### Finding the pressure that gives HfTi6C7 (R-3m) a chosen lattice parameter c

This section looks for the pressure at which HfTi6C7 (R-3m) has a lattice parameter c of 52.74 Å. A deviation of 0.04 Å is allowed. The calculations use PBE in VASP. Results can be computed for 0, 4, 8 and 12 GPa, but not for any other setting.

The search begins at 0 GPa. Here the result is 53.04 Å.

So far the result is too high. Since pressure usually shortens the lattice parameters, the next setting should be 4 GPa. The run with 4 GPa gives 52.76 Å. This result is within the tolerance of the target. The search ends here.